**The volume per atom of Ag3AsS3 (R3c) as a function of strain along [0001] under uniaxial stress**

The aim here is to find the strain along [0001] under uniaxial stress that gives Ag3AsS3 (R3c) a volume per atom of 20.56 Å³, within 0.02 Å³. I ran the calculations with PBEsol in VASP 6.6.1. The settings are limited to -3, -1.5, 0, +1.5 and +3 %, so any run has to use one of them.

At +3 %, the first run gave 20.62 Å³. The current value is too high. Stretching a crystal usually gives it more volume, so I chose +1.5 % as the next setting. It gave 20.55 Å³. Since this lies within the tolerance, no further runs were needed. The search took two runs in total. Exactly 20.56 Å³ would be reached at about +1.71 %, by interpolation between the runs.